**Finding a crystal with a set effective electron mass among crystals of space group P-43m**

The task is to find which of 9 crystals of space group P-43m has an effective electron mass of 0.357 mₑ, within 0.010 mₑ. The effective electron mass is calculated one candidate at a time with PBE in GPAW. Previous calculations provide the minimum direct gap of all candidates, as follows:

| candidate | minimum direct gap (eV) |
|---|---|
| ZnCd3S4 | 1.209 |
| Zn4TeSe3 | 0.974 |
| Na3SrYSe4 | 2.566 |
| Cs4SnS4 | 2.168 |
| Si3As4 | 0.565 |
| Mg4TeSe3 | 2.112 |
| ZnCd3Se4 | 0.619 |
| Cd4SeS3 | 0.852 |
| ZnCd3Te4 | 0.700 |

The choice is guided by earlier results for crystals of space group P-43m: in those, a larger minimum direct gap mostly came with a larger effective electron mass.

1. I started with Mg4TeSe3, which gives 0.210 mₑ.
2. This is less than the target, which points toward a larger minimum direct gap. Na3SrYSe4, with 2.566 eV, gives 0.353 mₑ.

This is close enough to the target of 0.357 mₑ, so the search ends here, after two runs.